Searching crystals that contain sodium for a crystal of given mean nearest-neighbour distance

The task is to find which of 10 crystals that contain sodium reaches a mean nearest-neighbour distance of 3.3735 Å ±0.0400 Å. Candidates are run one by one with PBEsol in VASP 6.6.1.

Known mean atomic mass of each candidate:

```
candidate                  mean atomic mass (u)
NaReO4 (I4_1/a)                              46
NaPbI3 (cubic perovskite)                   122
KNaAl2Ge2 (P4mm)                             44
Na2GeTeO6 (R3)                               34
K3NaCr2O8 (P-3m1)                            27
Na8Tl2Br2Cl3F5 (Pm)                          48
Na2TiWO6 (R3)                                37
NaHfAl4 (Pm)                                 52
Na2Li2SO (R-3m)                              18
NaLaHfTiO6 (F-43m)                           48
```

For crystals that contain sodium, previous calculations show mean atomic mass and mean nearest-neighbour distance mostly rising together: a higher mean atomic mass, a larger mean nearest-neighbour distance. The choice follows from that.

I started with Na2Li2SO. Its mean nearest-neighbour distance comes out as 2.3641 Å. As the value fell short of the target, Na8Tl2Br2Cl3F5, whose mean atomic mass is higher at 48 u, was calculated next and gave 2.4671 Å. Fell short. Next, NaPbI3, whose mean atomic mass is higher at 122 u, gives 3.3572 Å. This crystal fits, so the search stops.